### The biaxial strain in the (001) plane at which ZrSnSe4 (I-4) reaches a chosen effective hole mass

The target is an effective hole mass of 0.96 mₑ for ZrSnSe4 (I-4), with a tolerance of 0.01 mₑ, and the setting to be varied is the biaxial strain in the (001) plane. The calculations are done with PBE in CP2K. The calculations are possible at the settings 0, +1, +2 and +3 % and at no others.

As a starting point, a run at 0 % yields 0.90 mₑ.
With the first run at an extreme setting and its value too low, all remaining choices lay on one side. Of these, +1 % was taken next. Its result was 0.93 mₑ.
A straight line through the last two results reaches the target at about +2.0 %. The nearest available setting is +2 %, which gives 0.96 mₑ.
This is close enough to the target to end the search, which took three runs in total.

All runs described in this section appear in the following table, listed in the sequence in which they were made.

\begin{tabular}{lr}
\hline
strain (\%) & hole mass (mₑ) \\
\hline
0 & 0.90 \\
1 & 0.93 \\
2 & 0.96 \\
\hline
\end{tabular}